Which share of Si replaced by Al gives CoSiGe (P4/nmm) a density of states near the Fermi level of 0.538 states/eV per atom? The tolerance is 0.008 states/eV per atom. Runs with PBEsol in VASP settle this. The permitted settings are 0, 25, 50, 75 and 100 %. Runs at other settings are not possible.

Run one is at 0 %. It gives 0.461 states/eV per atom. The first setting tried was the outermost one available. The value it produced was too low. Only one direction is left open. The next run uses 50 % and returns 0.585 states/eV per atom.

A straight line through the two latest points reaches the target at roughly 31 %. The setting 25 % comes closest. The run there gives 0.537 states/eV per atom. This is close enough to the target. No further runs are needed.

The following table records each run described above, from first to last.

```
share replaced (%),DOS within 0.4 eV of the Fermi level (states/eV per atom)
0,0.461
50,0.585
25,0.537
```